# Matching a wanted maximum zone-centre phonon frequency without LO shift among crystals that contain iridium

Goal: find which of 14 crystals that contain iridium has a maximum zone-centre phonon frequency without LO shift of 493 cm⁻¹, within 9 cm⁻¹. Candidates are calculated one at a time with PET-OMat-S in UPET 0.3.1. Known mean nearest-neighbour distance of the candidates, from earlier calculations:

| candidate | mean nearest-neighbour distance (Å) |
|---|---|
| Li4TaIr3O8 (R-3m) | 2.1003 |
| Al2Cu3Ir3 (R-3m) | 2.5385 |
| NiPtIr2 (Pmmm) | 2.6373 |
| Al4NiCuIr2 (Cmmm) | 2.5511 |
| IrRu3 (Cu3Au type) | 2.7028 |
| Al4CuIr (Cmmm) | 2.5412 |
| NiPdIrSi6 (Imm2) | 2.3882 |
| VIr6Re (P-6m2) | 2.7007 |
| Ni3IrSi4 (R3) | 2.3829 |
| PdIrGe2 (Pmc2_1) | 2.4959 |
| ZrTa2Co8Ir (Cm) | 2.5641 |
| TiCo4Ir2W (Amm2) | 2.5611 |
| CoIrRuSi6 (Imm2) | 2.3333 |
| MnIr3N (Pm-3m) | 2.2121 |

Among crystals that contain iridium, a larger mean nearest-neighbour distance has mostly gone with a lower maximum zone-centre phonon frequency without LO shift in earlier results, and the choice follows this.

Run 1, Al4NiCuIr2: 385 cm⁻¹.

Since the value is too low, we pick Ni3IrSi4, whose mean nearest-neighbour distance is smaller at 2.3829 Å. The result is 380 cm⁻¹.

Ni3IrSi4 breaks the rule of thumb, moving the result away from the target. So mean nearest-neighbour distance is not all that counts, and the search goes on. Since the value is too low, we pick MnIr3N, whose mean nearest-neighbour distance is smaller at 2.2121 Å. The result is 262 cm⁻¹.

The result for MnIr3N moved away from the target, against the rule of thumb, so mean nearest-neighbour distance is not all that counts. The search continues. Since the value is too low, we pick Li4TaIr3O8, whose mean nearest-neighbour distance is smaller at 2.1003 Å. The result is 494 cm⁻¹.

At 494 cm⁻¹, Li4TaIr3O8 meets the target after four runs.